### Selecting a crystal from crystals that contain tantalum by its longitudinal speed of sound

Which of 13 crystals that contain tantalum has a longitudinal speed of sound of 5.793 km/s, within 0.100 km/s? To answer this, the longitudinal speed of sound was calculated one candidate at a time using PET-MAD-S 1.6 in UPET. For each candidate, the mean atomic mass is already known, as shown in the table below.

```
candidate	structure	mean atomic mass (u)
Ta4Cu3	P6/mmm	130.6
TaAl6W	P4/mmm	65.8
TaMo2	Fmmm	124.3
TiTa2Nb2Ru5	P4/mmm	110.1
Ta2NbV3N6	P-6	57.6
TiTa5C6	C2/m	85.4
Hf2TaC3	Immm	95.7
TaWO3	Cm	82.6
ZrTaNb2N4	P-6m2	64.3
HfTiTa2N4	Pmm2	80.5
TaNbN2	P-6m2	75.5
Ta2VB6	R-3m	53.1
ZrTa3Si4	Pm	93.3
```

Since earlier results for crystals that contain tantalum show that a higher mean atomic mass generally comes with a lower longitudinal speed of sound, this was used as a guide in the search.

I started with Ta2VB6, and its longitudinal speed of sound comes out as 7.243 km/s.

As this is too high, a crystal with a higher mean atomic mass was needed, so TiTa5C6 (mean atomic mass of 85.4 u) came next and gave 5.928 km/s.

A straight line through the last two results puts the target at a mean atomic mass of about 88.7 u. Of the remaining candidates, ZrTa3Si4 comes closest with 93.3 u, and it gives 5.771 km/s.

That is within the tolerance, which identifies this crystal as the one being searched for.